**Biaxial strain in the (110) plane as a means of fixing the band gap of BN (zinc blende)**

Aim: to find the biaxial strain in the (110) plane at which the band gap of BN (zinc blende) reaches 4.06 eV, within 0.02 eV. Method: PBEsol calculations in GPAW 26.7.0. The protocol allows calculations at -3, -2, -1 and 0 % and at no intermediate or further settings.

At 0 % the first result is 4.30 eV. The first run used an end setting of the range and its result was too high, so only settings on one side remain. The next is -2 %, which gives 4.06 eV. This meets the target of 4.06 eV within the tolerance, and the search stops here.